At which share of Mg replaced by Zn does Mg2SnO4 (Pbam) have a density of 4.716 g/cm³? Tolerance 0.070 g/cm³. Runs use MACE-MPA-0 in MACE. We can compute at 0, 25, 50, 75 and 100 % and at no other settings.

Initial setting 75 %. Got 5.783 g/cm³. Value too high so far. Direction unknown, so tried 50 %. Got 5.425 g/cm³. By a straight line through the last two points, the target lies at about 0 %. The run at 0 %, the closest setting available, gives 4.755 g/cm³. The result is within the tolerance. The search is finished after three runs.

Table of runs, in order:

```json
[
  {"share replaced (%)": 75, "density (g/cm³)": 5.783},
  {"share replaced (%)": 50, "density (g/cm³)": 5.425},
  {"share replaced (%)": 0, "density (g/cm³)": 4.755}
]
```